Which of 12 crystals of space group P-3m1 has a density of 4.47 g/cm³, within a tolerance of 0.30 g/cm³? To answer this, the density of individual candidates is calculated in turn with PBEsol in SIESTA.

The following table lists the known mean atomic mass of each candidate.

```
candidate   mean atomic mass (u)
Cs2PtC2                     97.0
SnP                         74.8
WMoN2                       77.0
Hf8Al2C3N3                  97.5
Zr8Al2C3N3                  53.9
MnFeTe2                     91.5
CoCu5Sn6                    90.7
Ti8Al2C3N3                  32.2
Sr2CaSe3                    75.4
HgPb2SeS2                  126.3
MgPb2SeS2                   97.0
MgHg2O3                     78.9
```

Earlier results for crystals of space group P-3m1 show that those with a higher mean atomic mass mostly also have a higher density. This tendency guides the choice of candidates here.

1. Starting with Hf8Al2C3N3, the calculated density is 11.69 g/cm³.
2. Since the result exceeds the target, the next candidate is chosen with a lower mean atomic mass. This is Ti8Al2C3N3, with a mean atomic mass of 32.2 u, and its calculation yields 4.65 g/cm³.

This crystal is therefore the one that was sought, and the search ends after two runs.